Using HSE06 in VASP, we look through 11 crystals that contain bismuth one by one for a minimum direct gap of 0.96 eV, within 0.10 eV. The geometries used here come from an earlier relaxation with PBE.

The following table lists the candidates together with their mean atomic mass, known beforehand.

```
candidate	mean atomic mass (u)
ScNiBi (half-Heusler)	104.21
TaBiO4 (Pbcn)	75.65
ScBiO3 (R3c)	60.39
NaZrTiBiO6 (Cm)	46.71
Cs4NbBiCl12 (P-3m1)	69.94
Cs4BiSbCl12 (P-3m1)	71.54
Sc2AlBiO6 (R3)	42.19
ScAlBi2 (R3m)	122.47
Bi2Sb2Te3Se3 (Cm)	128.12
Bi4PIO4 (C2/m)	105.78
Sc2BiN3 (Immm)	56.82
```

Previous results for crystals that contain bismuth point to a trend: a higher mean atomic mass mostly comes with a smaller minimum direct gap. The search follows this trend.

The search begins with Sc2AlBiO6, giving 3.69 eV. This is above the target, so we move to a crystal with a higher mean atomic mass, namely ScNiBi (104.21 u), which gives 1.36 eV. The last two results, taken on a straight line, reach the target at a mean atomic mass of approximately 114.86 u. The candidate closest to this value is ScAlBi2 (122.47 u), for which the result is 0.89 eV. The calculation for ScAlBi2 gives 0.89 eV, which meets the target, so the search ends here after three runs.